**A crystal with a prescribed maximum zone-centre phonon frequency without LO shift from among crystals that contain silver**

The question here is which of 10 crystals that contain silver has a maximum zone-centre phonon frequency without LO shift of 271 cm⁻¹, to within 7 cm⁻¹. I calculated the maximum zone-centre phonon frequency without LO shift of the candidates one after another with WC, using SIESTA 5.4.2.

The table below gives the known mean atomic mass of every candidate.

```
candidate    structure  mean atomic mass (u)
AgAu3       Cu3Au type                 174.7
Ag5Cl4F         I4/mmm                  70.0
InAgO           P4/mmm                  79.6
CuAgPdBi         F-43m                 121.7
Ag2S             Pn-3m                  82.6
Ni2AgSn          F-43m                  86.0
NaGa2AgTe4         I-4                  97.6
CuAg3       Cu3Au type                  96.8
Sc2AgAsSe2       I-4m2                  71.8
Ag3Sn       Cu3Au type                 110.6
```

The choice of candidates was guided by earlier results for crystals that contain silver, in which a higher mean atomic mass was mostly accompanied by a lower maximum zone-centre phonon frequency without LO shift.

The search opened with NaGa2AgTe4, which yielded 205 cm⁻¹.

That is too low. Moving to a lower mean atomic mass, I calculated Sc2AgAsSe2, whose mean atomic mass is 71.8 u, and found 275 cm⁻¹.

With this result inside the tolerance, I identified this crystal as the one sought.